### Finding a suitable formation energy among crystals of space group P-3m1

Which of 12 crystals of space group P-3m1 has a formation energy of -2.4846 eV/atom, within 0.1000 eV/atom? To answer this, we calculate the formation energy with r2SCAN in the unnamed code, one candidate at a time.

The table below lists the mean nearest-neighbour distance of each candidate, taken from earlier calculations.

```
candidate     mean nearest-neighbour distance (Å)
Co2IrSi6                                   2.2958
TiSiO4                                     1.6844
Ba3Zr2HfO9                                 2.2683
Ti3Mo3P4C2                                 2.3467
AlCu2Pt                                    2.5755
BaSr2MgSn2O8                               2.0694
Hf2TiCN2                                   2.2252
TiTa2C3                                    2.2058
LaLuAl2O6                                  1.9385
YScAl2O6                                   1.9197
TiAgS2                                     2.5446
W5Mo4                                      2.7295
```

Since earlier results for crystals of space group P-3m1 show that a larger mean nearest-neighbour distance mostly goes with a higher formation energy, we can use the mean nearest-neighbour distance to guide the choice. First we calculate YScAl2O6 and obtain -3.5274 eV/atom. As the value falls short of the target, a crystal with a larger mean nearest-neighbour distance is chosen next. This is TiTa2C3, at 2.2058 Å, and the result is -0.8832 eV/atom. A straight line through the last two results puts the target at a mean nearest-neighbour distance of about 2.0325 Å. Of the remaining candidates, BaSr2MgSn2O8 comes nearest, with 2.0694 Å, and gives -2.4446 eV/atom. This crystal therefore meets the target, and the search stops after three runs.